Using PBE in the unnamed plane-wave code, we look for a crystal with a mean nearest-neighbour distance of 1.831 Å, within 0.010 Å, among 13 crystals that contain oxygen. The candidates are calculated one by one.

The following table gives the known mean atomic mass for each candidate.

\begin{tabular}{lrr}
\hline
candidate & structure & mean atomic mass (u) \\
\hline
InCuSnO4 & Pmc2\_1 & 52 \\
ZrSnPb2O6 & Fm-3m & 72 \\
YAl6InO12 & P1 & 28 \\
Cd4SiGeSn2O12 & R-3 & 49 \\
BaCu2GeO4 & P-3m1 & 50 \\
CO2 & P6\_222 & 15 \\
ZrHf2SnO8 & Cm & 58 \\
ScBiO3 & R-3c & 60 \\
Na2CoSnO4 & C2/m & 36 \\
LiTaO3 & R-3c & 47 \\
SnSiO4 & Cmmm & 35 \\
Mg4CuO5 & R-3m & 24 \\
Ag2O3 & Fdd2 & 53 \\
\hline
\end{tabular}

To choose the next candidate, we use a trend seen in earlier results for crystals that contain oxygen: those with a higher mean atomic mass mostly have a larger mean nearest-neighbour distance. Starting with LiTaO3, we get a mean nearest-neighbour distance of 1.990 Å. Since we are above the target, we move to a lower mean atomic mass and try SnSiO4, with a mean atomic mass of 35 u. This gives 1.853 Å. The value is too high, so we choose YAl6InO12, which has a lower mean atomic mass of 28 u. The calculation gives 1.837 Å. This is within the tolerance, so this crystal is the one we were looking for.